We search 15 films with (11-20) faces for an ionisation energy of 5.102 eV, allowing 0.070 eV. The ionisation energy of each candidate is computed separately with PBEsol in VASP 6.6.1.

Known values of the band gap, from earlier calculations, are as follows:

\begin{tabular}{lrrr}
\hline
candidate & crystal structure & film & band gap (eV) \\
\hline
In4CdP4Se(11-20) & R3m & 6.3 Å & 0.66 \\
SiGe2Sn3(11-20) & P3m1 & 8.6 Å, H-capped & 0.74 \\
Al3As2P(11-20) & P3m1 & 4.0 Å & 1.96 \\
HgPbS2(11-20) & R3m & 4.1 Å & 1.80 \\
NaLi5P2(11-20) & P3m1 & 8.6 Å & 1.00 \\
InCuO2(11-20) & R3m & 3.4 Å & 0.83 \\
ScGaN2(11-20) & R-3m & 6.2 Å & 1.08 \\
SrCd2Sb2(11-20) & P-3m1 & 7.1 Å & 0.36 \\
YAlO3(11-20) & R-3c & 10.5 Å & 4.11 \\
Al2BiAs(11-20) & R3m & 4.2 Å & 1.49 \\
Ga2SbAs(11-20) & R3m & 6.3 Å & 0.00 \\
B3SbAs2(11-20) & P3m1 & 7.0 Å & 0.27 \\
Mg4TeS3(11-20) & P3m1 & 8.3 Å & 2.49 \\
SnPbTe2(11-20) & R-3m & 9.0 Å & 0.61 \\
Mg2ZnCdO4(11-20) & R-3m & 7.7 Å & 0.48 \\
\hline
\end{tabular}

Earlier results for films with (11-20) faces show that those with a larger band gap mostly have a higher ionisation energy. This guides the choice of candidates. We begin with SrCd2Sb2(11-20), which gives 3.994 eV. To raise the value, the next candidate has a larger band gap. This is Al3As2P(11-20) at 1.96 eV, giving 5.779 eV. Linear estimate from the last two results: a band gap of about 1.35 eV. The nearest remaining candidate, Al2BiAs(11-20) at 1.49 eV, gives 5.110 eV. This is within the tolerance, so this crystal is the one sought.